# A search among crystals that contain platinum for a chosen quasiparticle mass enhancement

In this section I look among 10 crystals that contain platinum for one whose quasiparticle mass enhancement is 1.025, to within 0.060. Each candidate was calculated in turn with PBEsol+DMFT, using w2dynamics 1.1.5 on the bands of Quantum ESPRESSO 7.5. I did not relax the structures with the method used for the properties but beforehand, with r2SCAN. The calculations assume a paramagnet at 600 K.

From earlier calculations, the maximum lasting d-shell moment of each candidate is already known. I list these values in the following table.

| candidate | structure | max. lasting moment of a d shell (μB) |
|---|---|---|
| NiPtSi4 | P4/mmm | 0.0 |
| PtRh2 | Immm | 0.2 |
| PtMo3 | Pm-3n | 0.1 |
| Co7Pt | Fm-3m | 1.1 |
| NbPt2Mo5 | P-4m2 | 0.2 |
| Al2Ni5Pt | I4/mmm | 0.2 |
| NiPt3 | Cu3Au type | 0.5 |
| NiPt | P4/mmm | 0.3 |
| Co2Ni5Pt | I4/mmm | 1.4 |
| NbAl5Pt2 | I4/mmm | 0.2 |

In earlier results for crystals that contain platinum, the maximum lasting d-shell moment and the quasiparticle mass enhancement have mostly risen together, a larger maximum lasting d-shell moment going with a larger quasiparticle mass enhancement. I follow this trend in picking the next candidate.

For PtRh2, the first candidate, I obtain 1.193. The result is above the target. Moving to a smaller maximum lasting d-shell moment, I took PtMo3, at 0.1 μB, which gives 1.125. The straight line through the previous two points meets the target at a maximum lasting d-shell moment near 0.0 μB. I chose NiPtSi4, at 0.0 μB, as the nearest remaining candidate and found 1.030. I stop here, since this crystal meets the target of 1.025.